Which of 10 crystals that contain magnesium has a maximum zone-centre phonon frequency without LO shift of 828.3 cm⁻¹, within 20.0 cm⁻¹? Calculations with PBEsol in the unnamed plane-wave code answer this, one candidate at a time. As a starting point, the following table lists the bulk modulus for each candidate, as known from earlier calculations.

```
candidate      structure  bulk modulus (GPa)
NaMgF3              Pnma                  72
MgO          zinc blende                 120
Mg2HfTiO6         P4/mmm                 183
Mg2TaSb3O12         Cmm2                 175
MgZn2O3             P3m1                 135
Ca3MgC4N8           R-3m                  79
MgScGaSnN4            Pm                 142
MgZr2P3Cl         P4/mmm                  95
Mg2GaCuSe4         I-42m                  57
MgZn4O5             C2/m                 180
```

For crystals that contain magnesium, earlier results suggest a simple guide: a higher bulk modulus usually comes with a higher maximum zone-centre phonon frequency without LO shift. The choice of candidates follows this rule.

Taking Mg2GaCuSe4 as the first candidate, we obtain a maximum zone-centre phonon frequency without LO shift of 301.7 cm⁻¹.

The value is below the target, and the next candidate is therefore MgZr2P3Cl, whose bulk modulus of 95 GPa is higher. Its result is 352.1 cm⁻¹.

Being too low, this points towards a higher bulk modulus. The candidate MgScGaSnN4, with a bulk modulus of 142 GPa, gives 677.0 cm⁻¹.

Taking the last two results as lying on a straight line, one expects the target near a bulk modulus of 164 GPa. We therefore calculate Mg2TaSb3O12, whose bulk modulus of 175 GPa is the closest left, and obtain 831.3 cm⁻¹.

This meets the target 828.3 cm⁻¹ within the tolerance, and the search among the crystals concludes after four runs.